The aim is to find the biaxial strain in the (001) plane at which BaCaHfTiO6 (I-4) has a mean nearest-neighbour distance of 2.05 Å, within 0.01 Å. Each run is an LDA calculation in VASP 6.6.1. Calculations are limited to -4.5, -3, -1.5 and 0 %.

At 0 %, the result is 2.09 Å.

The search moves to -1.5 %, because the value is too high and stretching a crystal usually moves its atoms apart. At -1.5 % the result is 2.08 Å.

The direction was right, but the step was too short. Continuing to -4.5 % gives 2.05 Å.

This matches the target within tolerance. Three runs in total.

All runs from the text above, in order of execution, are collected in the table below.

```
strain (%)  mean nearest-neighbour distance (Å)
0                                          2.09
-1.5                                       2.08
-4.5                                       2.05
```